**Target longitudinal speed of sound within crystals of space group P-43m: candidate search**

The search covers 15 crystals of space group P-43m, with a target longitudinal speed of sound of 3.9 km/s and a tolerance of 0.2 km/s. Calculations are made with PBEsol in VASP 6.6.1, one candidate at a time.

The table below lists the mean nearest-neighbour distance of every candidate, as obtained in earlier calculations.

| candidate | mean nearest-neighbour distance (Å) |
|---|---|
| Zr3HfNi4Sn4 | 2.621 |
| Hg4Te3S | 2.680 |
| Zn3CuS4 | 2.276 |
| ZnHg3Se4 | 2.535 |
| Si3Ge5 | 2.408 |
| Li4Zn4AsP3 | 2.471 |
| GaIn3N4 | 2.041 |
| AlGa3P4 | 2.358 |
| B4AsN3 | 1.687 |
| Mg4Te3Se | 2.673 |
| Li4Zn4SbP3 | 2.505 |
| Sc4NiPd3Sb4 | 2.663 |
| Al3GaP4 | 2.365 |
| NaLi7Se4 | 2.598 |
| Ti4PdPt3Sn4 | 2.646 |

Among crystals of space group P-43m, a larger mean nearest-neighbour distance has mostly been found together with a lower longitudinal speed of sound in earlier calculations, and the search is guided accordingly.

Al3GaP4 is calculated first, giving 7.3 km/s. Since the value is too high, Hg4Te3S is calculated next for its larger mean nearest-neighbour distance of 2.680 Å. The result is 2.8 km/s. A straight line through the last two points meets the target at a mean nearest-neighbour distance of about 2.603 Å. The nearest remaining crystal is NaLi7Se4 (2.598 Å), which gives 4.7 km/s. A straight line through the last two results puts the target at a mean nearest-neighbour distance of about 2.633 Å. Zr3HfNi4Sn4 comes nearest among those left (2.621 Å) and gives 5.3 km/s. The value for Zr3HfNi4Sn4 departs from the target despite the rule of thumb, indicating that the mean nearest-neighbour distance is not decisive by itself. The search proceeds. Since the value is too high, Mg4Te3Se is calculated next for its larger mean nearest-neighbour distance of 2.673 Å. The result is 3.9 km/s. The search among the crystals ends here, since this one fulfils the condition.